We search 8 crystals of space group P4/mbm for an effective electron mass of 0.52 mₑ, within 0.02 mₑ, calculating one candidate after another with PBE as implemented in Quantum ESPRESSO.

For reference, the following table lists the minimum direct gap of each candidate, taken from earlier calculations.

| candidate | minimum direct gap (eV) |
|---|---|
| CsSnI3 | 0.63 |
| KSrBr3 | 3.98 |
| CsGeI3 | 0.64 |
| RbTlF4 | 2.74 |
| CsPbI3 | 1.59 |
| LiTaO3 | 2.84 |
| KSrCl3 | 4.75 |
| RbBF4 | 5.97 |

The choice is guided by earlier results for crystals of space group P4/mbm: those whose minimum direct gap is larger mostly have an effective electron mass that is larger.

Our first calculation, for CsGeI3, yields 0.12 mₑ.

The last result is too low, which points to a crystal with a larger minimum direct gap. For KSrCl3, with 4.75 eV, we get 0.46 mₑ.

The last two results, joined by a straight line, suggest a minimum direct gap of about 5.48 eV. The closest remaining match is RbBF4, with 5.97 eV, giving 0.53 mₑ.

This is the crystal we were looking for, so the search stops here.